The question is which of 12 crystals that contain magnesium has a Young's modulus of 86.26 GPa, within 10.00 GPa. I calculate the Young's modulus for one candidate at a time with PBEsol in the unnamed plane-wave code. For each candidate the formation energy is available from earlier calculations and is listed here.

\begin{tabular}{lrr}
\hline
candidate & structure & formation energy (eV/atom) \\
\hline
MgB2 & P6/mmm & -0.133 \\
MgZn3C4N8 & R-3m & -0.188 \\
Mg2SnS3 & P-3m1 & -1.102 \\
Mg2SnS3 & Immm & -1.079 \\
Mg2NbO3 & P-3m1 & -2.421 \\
MgSn2Br6 & P-31m & -1.087 \\
ThMg2 & cubic Laves & 0.034 \\
Mg2VO3 & Immm & -2.387 \\
MgGaInO4 & R3m & -2.067 \\
MgTiSe3 & R-3 & -1.093 \\
MgZn4O5 & R3m & -1.696 \\
Lu2MgHfO6 & R3 & -3.381 \\
\hline
\end{tabular}

Among crystals that contain magnesium, a higher formation energy has mostly gone with a lower Young's modulus in earlier results. I let this guide my choice.

I start with Lu2MgHfO6. Its Young's modulus comes out as 188.20 GPa. Since the result exceeds the target, I choose Mg2VO3, with a higher formation energy of -2.387 eV/atom. It yields 290.27 GPa. The result for Mg2VO3 moved away from the target, against the rule of thumb. The formation energy is clearly not all that counts. I continue the search. Since the result exceeds the target, I choose MgZn3C4N8, with a higher formation energy of -0.188 eV/atom. It yields 84.79 GPa. That matches the target of 86.26 GPa within the tolerance, and I stop after three runs.